### Density of GeTe (R3m) versus biaxial strain in the (0001) plane: search for a target value

Target: a density of 6.41 g/cm³ for GeTe (R3m), within 0.01 g/cm³. The biaxial strain in the (0001) plane is varied, and each run is calculated with PBEsol in VASP 6.6.1. The available settings are limited to -3, -2, -1 and 0 %.

We start at 0 % and obtain 6.35 g/cm³.

The value so far is too low. Since stretching a crystal usually lowers its density, the next setting is −1 %, which gives 6.42 g/cm³. This lies within the tolerance, and the search is complete.